**Matching a wanted band gap within crystals that contain indium**

The aim is to find, among 10 crystals that contain indium, one with a band gap of 0.74 eV to within 0.04 eV. Each candidate is calculated in turn with LDA in GPAW 26.7.0. All crystals entered the calculations in structures previously relaxed with PBE. For every candidate, the mean atomic mass is known beforehand and given below.

```
candidate	structure	mean atomic mass (u)
InCuPI	I2_12_12_1	84.1
Al5InN6	Pm	27.8
ScInS3	Cm	51.2
AlInSbAs	R3m	84.6
GaInAsN	R3m	68.4
AlGaIn2Se6	R3	80.0
NaIn	Fd-3m	68.9
AlInAsP	R3m	61.9
Ga3InN4	P-6m2	47.5
GaIn2Sb3	Imm2	110.8
```

For crystals that contain indium, earlier results link a higher mean atomic mass to a smaller band gap in most cases. Candidates are picked with this in mind. We begin with GaInAsN, which gives 0.00 eV. The result falls short of the target. We move to a lower mean atomic mass and take Ga3InN4 (47.5 u), which yields 0.73 eV. The result is close enough to 0.74 eV, and this crystal completes the search.